## Finding the biaxial strain in the (001) plane that gives CaTe (rock salt) a chosen band gap

Calculations with PBEsol in Quantum ESPRESSO 7.5 are used to find the biaxial strain in the (001) plane at which the band gap of CaTe (rock salt) comes to 1.254 eV, within 0.007 eV. The choice is limited to -1, 0, +1 and +2 %, since these are the only settings at which runs can be made.

The search starts at +2 %, with a result of 1.402 eV. The first run used a setting at one end of the available range, and its result was too high. Only settings on one side of it remain, so the next run uses 0 %, which gives 1.308 eV. Following a straight line through the last two runs, the target lies near -1.1 %. The next run uses -1 %, the nearest setting, and gives 1.252 eV. The result lies within the tolerance, and the search stops here.

All runs from the preceding steps appear in the table below, kept in the order in which they were made.

```
strain (%)  band gap (eV)
2                   1.402
0                   1.308
-1                  1.252
```